My question here is simple: what biaxial strain in the (001) plane brings the volume per atom of SrTiO3 (cubic perovskite) to 12.0 Å³, give or take 0.1 Å³? To find out, I ran PBEsol calculations in Quantum ESPRESSO 7.5. I could only run the calculations at 0, +1.5, +3 and +4.5 %, so the answer has to come from those settings.

My first run, at +3 %, gives 12.3 Å³. So far the value was too high. It is well established that stretching a crystal usually gives it more volume, so the next setting to try was 0 %, and it gave 11.8 Å³.

A straight line through the last two runs reaches the target at about +1.2 %. The nearest setting available is +1.5 %, and it gives 12.1 Å³. That is close enough to the target of 12.0 Å³, so the search ends after three runs.

The following table collects each of the runs mentioned so far, from first to last.

```
strain (%)  volume per atom (Å³)
3                           12.3
0                           11.8
1.5                         12.1
```